The question is which of 9 crystals of four elements has an elastic constant C11 of 60 GPa, within 10 GPa. The elastic constant C11 is calculated for one candidate at a time with HSE06 in VASP. The following table lists the candidates together with their formation energy, taken from earlier calculations.

| candidate | formation energy (eV/atom) |
|---|---|
| Al4CSN2 (I-42m) | -0.9663 |
| Al2CuAgO4 (P-6m2) | -2.1488 |
| Al4GaAs3P2 (I-4m2) | -0.6248 |
| Hf2SiGeO8 (I-4m2) | -3.0657 |
| AlAgHg2Te4 (I-42m) | -0.3886 |
| In2CdSiAs4 (I-42m) | -0.2870 |
| Sc2CuAgO4 (P-6m2) | -2.5063 |
| Zr2SiGeO8 (I-4m2) | -3.0238 |
| MgZrInIr (F-43m) | -0.6435 |

Among crystals of four elements, a higher formation energy has mostly gone with a lower elastic constant C11 in earlier results, and the choice is made accordingly. The search begins with MgZrInIr. Its elastic constant C11 is 178 GPa. Since the value is too high, the search moves to a higher formation energy and takes AlAgHg2Te4 (-0.3886 eV/atom), which yields 57 GPa. The crystal sought has thereby been found, after two runs in total.